We want a crystal with a density of 6.1 g/cm³, within 0.2 g/cm³, from a list of 11 crystals of three elements. Method: r2SCAN, program: VASP 6.6.1, one candidate per run. Known mean atomic mass values for the candidates:

```
candidate,structure,mean atomic mass (u)
In2AsN,R3m,79.64
ZrTiGe,R3m,70.57
Ir4SiGe,R-3m,144.93
Cu4AuSn,C2,94.98
Ta2V3Si,P6_3/mmc,90.47
CdHg3Se4,P-43m,128.76
Zr3MoN4,P-6m2,53.21
SiSn2C,Pmn2_1,69.38
HfNb3N4,Pmm2,64.15
HfTiO,P2/m,80.79
ZrTaC,P3m1,94.73
```

Earlier work on crystals of three elements suggests a rule of thumb: where the mean atomic mass is higher, the density is mostly higher too. We follow it here.

We started with ZrTiGe. Its density comes out at 5.8 g/cm³. That falls short. Trying a higher mean atomic mass with In2AsN (79.64 u) gives 6.2 g/cm³. That settles it: this is the crystal we were looking for.